Question: at which pressure does the mean nearest-neighbour distance of Nb5C2N3 (R-3m) reach 2.201 Å, within 0.001 Å? Answered by calculations with SevenNet-l3i5 in SevenNet. The calculations can be done at 0, 2, 4 and 8 GPa and at no other settings.

At 8 GPa the first run gives 2.194 Å. Value too low at this point. Because pressure usually brings the atoms closer together, the correction points toward 2 GPa. Run at 2 GPa: 2.205 Å. From a linear estimate through the last two points, the target lies at about 4.2 GPa. The nearest setting available is 4 GPa, which gives 2.201 Å. The target was 2.201 Å, and this result is within tolerance. Done.